# In2Cu2Se3S (C2): finding the right share of Se replaced by Te for a target lattice parameter a

So for In2Cu2Se3S (C2), we're looking for the share of Se replaced by Te where the lattice parameter a comes out at 13.10 Å, within 0.04 Å. The runs are PBE, done in VASP. Runs are possible at 0, 33.3, 66.7 and 100 %. That's the full list.

The first run is at 100 %, and it gives 13.69 Å. Too high at the extreme setting. So we can drop that end and look only the other way. 66.7 % is next. The result is 13.46 Å.

A linear estimate from the last two runs says about 15 %. Closest available is 0 %. It gives 13.02 Å. The target is caught between 0 % and 66.7 %. We go to 33.3 %, between the two, and get 13.23 Å. No setting hits the target. 13.10 Å falls between the results of 0 % and 33.3 %, which are neighbours. Both miss the tolerance. 0 % comes closest, at 13.02 Å. Drawing a line between them, we would hit the target near 13 %.

This table collects the runs we just went through, in order.

```
share replaced (%)  a (Å)
100                 13.69
66.7                13.46
0                   13.02
33.3                13.23
```